Using r2SCAN calculations in the unnamed plane-wave code, one crystal at a time, we look among 11 crystals of 5 elements for an effective hole mass of 1.42 mₑ, within 0.05 mₑ.

From earlier calculations we have the band gap for each candidate. These values are shown below.

| candidate | band gap (eV) |
|---|---|
| Al6Ag2As3PTe4 (Fmm2) | 1.09 |
| Cu4SeC4S3N4 (R3m) | 2.30 |
| Sr4Al3GaSi4H4 (P3m1) | 0.65 |
| AlGa2In3As3P3 (P31c) | 0.63 |
| Ga2CuPSeS (C222_1) | 0.71 |
| Cu4Se3C4SN4 (R3m) | 2.29 |
| ScTaVAlO8 (I-4) | 2.62 |
| Y3Al2GaIn2N8 (Cm) | 1.73 |
| Al2GaCd3Sb3Te3 (Cm) | 1.04 |
| YSc8Ga2InN12 (C2/m) | 0.83 |
| AlIn5SbAs3P2 (P1) | 0.56 |

Earlier results give a useful hint here. For crystals of 5 elements, a larger band gap mostly goes together with a larger effective hole mass, so we can use the band gap of each candidate to guide the choice. First we calculate AlIn5SbAs3P2 and obtain an effective hole mass of 0.14 mₑ. The value lies below the target, so the next candidate should have a larger band gap. We take Cu4SeC4S3N4, with 2.30 eV, and obtain 0.66 mₑ. We are below the target and therefore move to a larger band gap. For ScTaVAlO8, at 2.62 eV, we find 1.46 mₑ. The result meets the condition, so this is the crystal sought, found after three runs.